**Search over biaxial strain in the (100) plane for a wanted mean nearest-neighbour distance in SiGeSn2 (Pmm2)**

Which biaxial strain in the (100) plane brings the mean nearest-neighbour distance of SiGeSn2 (Pmm2) to 2.5498 Å within 0.0007 Å? GFN1-xTB runs in tblite 0.8.0 decide it. Only -0.75, 0, +0.75 and +1.5 % are available as settings.

Run 1, at 0 %, gives 2.5398 Å. The value is too low. Since stretching a crystal usually moves its atoms apart, the next setting is +0.75 %, which gives 2.5448 Å. A straight line through the last two runs reaches the target near +1.50 %. The nearest available setting is +1.5 %, which gives 2.5495 Å. This lies within tolerance. No further runs are needed.